Finding the strain along [0001] under uniaxial stress that gives Zr6CN3 (R3) the wanted volume per atom

For Zr6CN3 (R3), I'm looking for the strain along [0001] under uniaxial stress that gives a volume per atom of 14.93 Å³ ± 0.01 Å³, using PBE in VASP. For this check, the available settings are 0, +0.75, +1.5 and +2.25 %, so the answer has to come from one of those.

The first calculation, at +1.5 %, gives 14.87 Å³.

The value so far is too low. Since stretching a crystal usually gives it more volume, the next run goes to +2.25 %, which gives 14.93 Å³. This one is inside the tolerance, and the search ends with two runs.